We seek the thickness of a film with (110) faces at which AgGaS2 (I-42d) has an electron affinity of 4.382 eV, to within 0.030 eV. The electron affinity is calculated with PBEsol using Quantum ESPRESSO 7.5. Consider only 4, 8, 12 and 16 Å, since runs at any other setting are not possible here.

We begin at 8 Å and obtain 4.230 eV. Too low. To learn which way to move, a second run follows at 16 Å, giving 4.467 eV. We next take 12 Å, between 8 Å and 16 Å, whose results enclose the target. It gives 4.376 eV. The tolerance is satisfied, and the search is complete.